Calculations with r2SCAN in VASP determine at which thickness of a film with (110) faces the mean nearest-neighbour distance of CdO (zinc blende) reaches 2.136 Å, to within 0.002 Å. The accessible settings are limited to 5.4, 7.2, 9 and 10.8 Å.

At 10.8 Å, the first run yields 2.159 Å. The opening run, at an extreme setting, gave too high a value. That leaves settings on a single side. Next is 9 Å, with a result of 2.153 Å. That moved toward the target but fell short, so the search continues to 7.2 Å, which gives 2.137 Å. The result lies close enough to 2.136 Å, within the tolerance, and the search is complete.